The task: find, among 10 crystals that contain bromine, a crystal whose band gap is 1.258 eV, within 0.100 eV. Each candidate gets its own rev-vdW-DF2 calculation in VASP. The table lists the formation energy of every candidate, taken from earlier calculations.

```
candidate	formation energy (eV/atom)
CrCoBr3Cl3 (R3)	-0.93
CrFeBr3F3 (R3)	-1.55
PbIBr (P3m1)	-1.04
Cd2Si2As3Br3 (Cm)	-0.30
Ga2SbBr (P-6m2)	-0.21
MnFeBr6 (R3)	-0.79
Be4IBr6Cl (Pm)	-1.24
Ge3SnBr8 (P-6m2)	-0.74
Cd3Br4Cl2 (P-1)	-1.13
ZnPbBiBr (P-6m2)	-0.28
```

Among crystals that contain bromine, a higher formation energy mostly goes with a smaller band gap, according to earlier results. This guides our next pick. We begin the search with Cd3Br4Cl2 and obtain 2.644 eV. Too high. A higher formation energy should help, so we try Ge3SnBr8 (-0.74 eV/atom) and get 1.666 eV. That is too high, so we turn to a crystal with a higher formation energy: Cd2Si2As3Br3, with -0.30 eV/atom. It gives 0.000 eV. The three runs do not produce a match. We expect the wanted crystal to have a formation energy between -0.74 eV/atom and -0.30 eV/atom, based on the results so far and the guiding rule, yet no untried candidate falls between these values. The closest result remains 1.666 eV, for Ge3SnBr8.